At which thickness of a film with (0001) faces does the mean nearest-neighbour distance of TaMo4 (R-3m) reach 2.57 Å, to within 0.01 Å? Calculations with PBEsol in VASP can answer that. Not every setting is open to calculation. Runs can be carried out at 4.6, 9.1, 13.7 and 18.2 Å only.

To begin with, a calculation at 13.7 Å yields 2.62 Å. That is too high, and one run does not show which way to go, so a second run is made at 18.2 Å. It gives 2.65 Å.

Since the last step took the value away from the target, the next calculation goes the opposite way, to 4.6 Å. It returns 2.45 Å. The target lies between the results at 4.6 Å and 13.7 Å, so the next run is at 9.1 Å, between the two. It gives 2.57 Å. Close enough: the search is complete.